## Finding the shear strain between [1-100] and [11-20] that gives SnSe2 (CdI2 type) a chosen band gap

Which shear strain between [1-100] and [11-20] gives SnSe2 (CdI2 type) a band gap of 0.79 eV? A deviation of up to 0.01 eV is accepted. The band gap is calculated with HSE06@PBE in GPAW. The structures were relaxed beforehand with PBE+D3(BJ). Calculations can be done for 0, +1.5, +3 and +4.5 % and for no other setting.

At 0 %, the result is 0.92 eV. The result is too high, and the first run sat at the edge of the range. So only one direction is left. Running +1.5 % gives 0.85 eV. A straight line through the last two runs reaches the target near +2.8 %. The nearest available setting is +3 %, which gives 0.79 eV. That is within the tolerance, so no further run is needed. Total: three runs.